# A screen of crystals of space group C2/m for a chosen density of states near the Fermi level

The task: find, among 8 crystals of space group C2/m, one with a density of states near the Fermi level of 0.22 states/eV per atom, to within 0.04 states/eV per atom. Each candidate is calculated separately with optB86b-vdW in VASP. Before these calculations, the structures had been relaxed with PBE. Known in advance: the mean atomic mass of each candidate. Here it is:

| candidate | mean atomic mass (u) |
|---|---|
| CoNi2Pt | 92.8 |
| Cu2H | 42.7 |
| MnNi2Pt | 91.9 |
| Ta2H | 121.0 |
| Al6CuRu2 | 47.5 |
| VWSi4 | 57.9 |
| FeNi2Pt | 92.1 |
| V2H | 34.3 |

For crystals of space group C2/m, a higher mean atomic mass mostly means a higher density of states near the Fermi level. We use this to choose the next candidate.

1. The search begins with VWSi4, which gives 0.34 states/eV per atom.
2. Above the target. Next candidate: Al6CuRu2, with a lower mean atomic mass of 47.5 u. Result: 0.22 states/eV per atom.

This is the crystal we wanted. It took two runs.